Which of 9 crystals of space group R32 has a formation energy of -2.81 eV/atom, within 0.10 eV/atom? The formation energy is calculated with PBEsol in CP2K, one candidate at a time.

The following table gives the mean atomic mass, already known, for every candidate.

| candidate | mean atomic mass (u) |
|---|---|
| BaAl2SnO6 | 40.60 |
| SrSc2SnO6 | 39.22 |
| BaTiAl2O6 | 33.52 |
| Au5Sn | 183.93 |
| SrSc2ZrO6 | 36.48 |
| BaZrAl2O6 | 37.85 |
| BaHfAl2O6 | 46.58 |
| LaAl2BiO6 | 49.78 |
| Au5Sb | 184.44 |

For crystals of space group R32, a higher formation energy has mostly been found together with a higher mean atomic mass in earlier results, and candidates are chosen on this basis. Starting with Au5Sb, the result is 0.06 eV/atom. Too high a value calls for a lower mean atomic mass, and BaAl2SnO6, with 40.60 u, is calculated next, yielding -2.38 eV/atom. The value exceeds the target. Next, BaTiAl2O6 is chosen for its lower mean atomic mass (33.52 u), and -2.76 eV/atom is obtained. The crystal looked for is thus identified, its result matching the target of -2.81 eV/atom.